The aim is to find the biaxial strain in the (100) plane at which the band gap of Al3GaSb3As (Cm) reaches 1.17 eV, within 0.01 eV. This is determined from GLLB-SC calculations in GPAW 26.7.0. Before the present calculations, each structure was relaxed with PBEsol. Results can be obtained for -2, -1, 0, +1 and +2 %, and for no setting in between or beyond.

The first run, at +2 %, gives 0.71 eV.

Starting from an extreme setting gave a value that is too low. That leaves settings on one side only, and the next run, with 0 %, gives 1.05 eV.

From a straight line through the two latest points, the target lies at about -0.7 %. At -1 %, the nearest setting, the result is 1.14 eV.

The last step went the right way but not far enough, so the next run is at -2 %. It gives 1.21 eV.

Between -2 % and -1 % no further setting is available, and the target of 1.17 eV falls between their results. Neither is close enough. -1 % comes nearest with 1.14 eV. A linear estimate puts the target at roughly -1.4 %.